Question: at which pressure does the lattice parameter a of WMoO6 (P4/mmm) reach 3.810 Å, within 0.002 Å? We answer this with MACE-MPA-0 calculations in MACE 0.3.16. The list of possible settings is fixed: 0, 2.5, 5 and 7.5 GPa. Runs at other settings are not possible.

The search begins at 0 GPa, with a result of 3.856 Å. The search stands at a value that is too high. It is known that pressure usually shortens the lattice parameters. Following that, the next setting is 2.5 GPa. It gives 3.841 Å. From a linear estimate, the target lies at about 7.7 GPa. We pick 7.5 GPa, the nearest available setting, and get 3.811 Å. The result falls within the tolerance. The search is done, with three runs in total.